We want to find the biaxial strain in the (0001) plane at which BiFeO3 (R3c) has an effective hole mass of 3.7 mₑ, give or take 0.1 mₑ. To find it, we run TPSS in VASP 6.6.1. We took the structures as relaxed with r2SCAN and then ran the calculations on them. We can only run the calculation at a fixed set of settings, namely 0, +0.75, +1.5 and +2.25 %.

So first we try +1.5 %. That gives 3.4 mₑ. That's under the target, and a single run doesn't show the direction. So we try +0.75 %, and that gives 3.2 mₑ. A straight line through the last two results hits the target at roughly +2.63 %. The nearest setting to that is +2.25 %, which gives 3.7 mₑ. That is within the tolerance, so the search ends here, after three runs.